The runs below seek the strain along [100] under uniaxial stress at which W2Mo2Te5S3 (Pm) has a transverse strain of −0.31 %, within 0.03 %. All of them were carried out with r2SCAN+D3(BJ) in VASP. Runs can be carried out at -1.5, -0.75, +0.75 and +1.5 % and at no other settings.

At −1.5 %, the starting point, the calculation yields 0.31 %. The result up to here was too high. Given that a crystal that is stretched in one direction usually shrinks across it, the appropriate next setting was −0.75 %, and it gave 0.15 %. According to a linear estimate based on the last two runs, the target is reached at about +1.41 %. The nearest available setting is +1.5 %, where the result is −0.30 %. With −0.30 % at +1.5 %, the target is met, after three runs in total.